The task is to find the biaxial strain in the (0001) plane at which GaBAsN (P-6m2) has a density of 4.484 g/cm³, to within 0.007 g/cm³. Calculations with LDA, run in SIESTA, are used for this. Runs can be carried out at -1, -0.5, 0, +0.5 and +1 %, and at no other setting.

A first calculation at 0 % gives 4.533 g/cm³. Result so far: too high. Physical basis for the next step: stretching a crystal usually lowers its density. Next setting: +1 %, giving 4.466 g/cm³. A straight line through the last two points puts the target near +0.73 %. We run at +0.5 %, the nearest available setting, and obtain 4.503 g/cm³. The target of 4.484 g/cm³ falls between the results of two adjacent settings, +0.5 % and +1 %. Both miss the tolerance. The nearer result belongs to +1 % and is 4.466 g/cm³. On a straight line between the two results, the target is reached at about +0.76 %.